We seek the pressure at which CdF2 (fluorite) has a transverse speed of sound of 2.36 km/s, within 0.01 km/s. The answer comes from PBEsol calculations in VASP. We can compute results at 0, 2.5, 5 and 10 GPa, and at no other setting.

At 5 GPa, the first run yields 2.32 km/s.

This lies below the target. To learn which way to go, a second run follows at 10 GPa. It yields 2.36 km/s. This meets the target of 2.36 km/s within the tolerance. The search ends after two runs.